You wanted to know what biaxial strain in its plane brings the effective hole mass of Sb4Se3S3 (single layer) to 0.40 mₑ, give or take 0.01 mₑ. I ran PBEsol calculations in SIESTA to find out. For the geometries, I used structures that had been relaxed with r2SCAN beforehand. The set-up only allows runs at 0, +1, +2 and +4 %, so I can't check any intermediate values.

A first calculation at 0 % came out at 0.32 mₑ. The first run used a setting at one end of the range, and its result was too low. That leaves only the settings on one side, so I tried +1 % next, which gave 0.36 mₑ.

Going by a straight line through the two most recent runs, the target should lie near +2.0 %. I used the nearest available setting, +2 %, which gave 0.40 mₑ. That falls within the tolerance, so no further runs were needed.